There are 10 films that contain arsenic to choose from. We want an electron affinity of 4.310 eV, with a tolerance of 0.040 eV. Quantum ESPRESSO computes one candidate at a time with LDA. The band gap of every candidate is known from earlier calculations. It is shown below.

```
candidate          crystal structure                     film  band gap (eV)
In5SbAs2P2(100)                I-4m2                    4.3 Å            1.0
In3AsP2(11-20)                  P3m1                    6.3 Å            0.4
GaAs(10-10)                        –  10 Å, As at the surface            0.9
AlB3As2P2(11-20)                 R3m                    8.5 Å            0.3
Ga3SbAsP(100)                   Imm2                   10.1 Å            0.4
In2SbAs(110)                       –   9 Å, As at the surface            0.6
Al2In3AsP4(11-20)                R3m                    6.1 Å            0.5
GaInAsP(11-20)                   R3m                    6.1 Å            0.3
Ga2InAs3(100)                   Imm2                    4.1 Å            1.4
Hg2AsI(11-20)                    R3m                    8.9 Å            1.1
```

We limit the rule to films that contain arsenic. For these, earlier results show that a larger band gap mostly means a smaller electron affinity. The next candidate is chosen accordingly. Al2In3AsP4(11-20) is calculated first. Its electron affinity is 5.028 eV. Too high. The next candidate needs a larger band gap. We take Hg2AsI(11-20), at 1.1 eV. The result is 4.288 eV. This matches the target of 4.310 eV. The crystal sought is found after two runs.